### Finding the share of Cs replaced by Na that gives CsRbO2 (Pmmn) a chosen mean nearest-neighbour distance

At which share of Cs replaced by Na does the mean nearest-neighbour distance of CsRbO2 (Pmmn) reach 2.17 Å, within 0.01 Å? Calculations with r2SCAN in GPAW answer this. Runs can only be done at 0, 16.7, 66.7, 83.3 and 100 %.

A first run at 66.7 % gives 2.09 Å. The result is too low, but a single run does not show the direction. The next run, at 100 %, gives 2.06 Å. The last step took the value further from the target. The next run is at 16.7 %, on the other side, and gives 2.16 Å. This is within the tolerance, and the search ends after three runs.